# Which biaxial strain in the (0001) plane gives MgZnSn2O6 (R3) the desired strain normal to the plane

The goal is a strain normal to the plane of 0.59 % for MgZnSn2O6 (R3), within 0.10 %. We vary the biaxial strain in the (0001) plane and calculate with rigid-ion Morse in LAMMPS 22 Jul 2025. Calculations are available only at -1.5, -0.75, +0.75 and +1.5 %.

The first run, at +0.75 %, gives −0.53 %.

Because a crystal that is stretched in a plane usually gets thinner across it, a result that is too low points to −1.5 %. That setting gives 1.10 %.

Drawing a straight line through the last two results points to about −0.80 %. At the nearest setting, −0.75 %, the result is 0.54 %.

This value is close enough to 0.59 %. The search is complete after three runs.